**Finding the pressure that gives Mg2Zn3O5 (R3m) a chosen change in volume per atom**

For Mg2Zn3O5 (R3m), we search for the pressure that gives a change in volume per atom of -1.472 % within 0.200 %. The calculations use SevenNet-0 in SevenNet. Calculations are possible at 2, 4, 6 and 8 GPa and at no intermediate or further settings.

The search begins at 6 GPa, where the result is -4.333 %. To find the direction from a value that is too low, we add a run at 8 GPa, which yields -5.574 %. Drawing a straight line through the last two results, we expect the target at about 1.4 GPa. The nearest setting, 2 GPa, yields -1.565 %. With this value inside the tolerance, no further run is needed.

For reference, the table below collects every run from the preceding paragraphs in chronological order.

```
pressure (GPa)  change in volume (%)
6                             -4.333
8                             -5.574
2                             -1.565
```